In search of the right pressure: the volume per atom of Zr3Si3N8 (C2)

At which pressure does the volume per atom of Zr3Si3N8 (C2) come to 11.623 Å³, within 0.040 Å³? I tried to answer this with r2SCAN calculations in VASP. Only the following settings could be computed: 0, 4, 8 and 12 GPa.

I started at 0 GPa and got 11.894 Å³. So far the value was too high. It is well established that pressure lowers the volume per atom, so the next setting to try was 4 GPa, and it gave 11.639 Å³. That is close enough to the target of 11.623 Å³, so the search ends after two runs.